The question was at which share of Ir replaced by Ag Mn3IrN (Pm-3m) would have a density of states near the Fermi level of 0.56 states/eV per atom, to within 0.02 states/eV per atom. Calculations with r2SCAN in VASP were used to answer it. The crystal structures used here had been relaxed beforehand with PBE. We were able to run the calculations at 0, 33.3, 66.7 and 100 % and at no other settings.

The first setting tried was 0 %, and the result was 0.68 states/eV per atom. Since the first run had been at the end of the available settings and its value was too high, the remaining candidates all lay on one side. Running 33.3 % next gave 0.56 states/eV per atom. As this was close enough to 0.56 states/eV per atom, the search was finished.